For Be3CdHgSe5 (Imm2), we want the strain along [100] under uniaxial stress that gives a density of 5.83 g/cm³ within 0.01 g/cm³. Calculations with MACE-MPA-0+D3(BJ) in MACE settle this. Runs are possible only at the following settings: -2.4, -1.2, 0, +1.2 and +2.4 %.

The search begins with a run at 0 %, which gives 5.79 g/cm³. Because stretching a crystal usually lowers its density, a value that is too low calls for −2.4 % next. This run gives 5.86 g/cm³. A straight line through the two latest results hits the target at about −1.4 %. The closest setting is −1.2 %, with a result of 5.83 g/cm³. That is close enough to the target of 5.83 g/cm³, and the search stops.